**Search among films that contain arsenic for a given ionisation energy**

This search looks for an ionisation energy of 5.290 eV, within 0.030 eV, among 12 films that contain arsenic. Each candidate is calculated in turn, using PBE in the unnamed plane-wave code.

For each candidate, the mean nearest-neighbour distance is known from earlier calculations. The table shows these values.

| candidate | crystal structure | film | mean nearest-neighbour distance (Å) |
|---|---|---|---|
| Al6SbAs3P2(010) | Cm | 6.1 Å | 2.40 |
| Al2GaAsP2(010) | Imm2 | 11.8 Å | 2.38 |
| In2AsP(11-20) | R3m | 4.3 Å | 2.55 |
| AlIn4Sb3As2(11-20) | R3m | 9.0 Å | 2.69 |
| Al4SbAsP2(11-20) | R3m | 4.1 Å | 2.37 |
| Ga5As2P3(11-20) | R3m | 4.0 Å | 2.34 |
| GaIn5As6(010) | Cm | 13.0 Å | 2.60 |
| Ga3InSb2As2(11-20) | P3m1 | 6.4 Å | 2.56 |
| CdAs(001) | Pbca | 4.1 Å | 2.56 |
| In4SbAs3(11-20) | P3m1 | 8.9 Å | 2.68 |
| Ga6Sb2AsP3(100) | C2 | 6.1 Å | 2.43 |
| Ga5In10As11P4(11-20) | – | 11 Å, P at the surface | 2.53 |

For films that contain arsenic, earlier results link the two properties. Those with a larger mean nearest-neighbour distance mostly have a lower ionisation energy. The next candidate is chosen on this basis. First we calculate Ga5In10As11P4(11-20). The ionisation energy is 4.988 eV. Below the target, so we move to a smaller mean nearest-neighbour distance. Al6SbAs3P2(010) has 2.40 Å and gives 5.296 eV. This is the crystal the search looked for.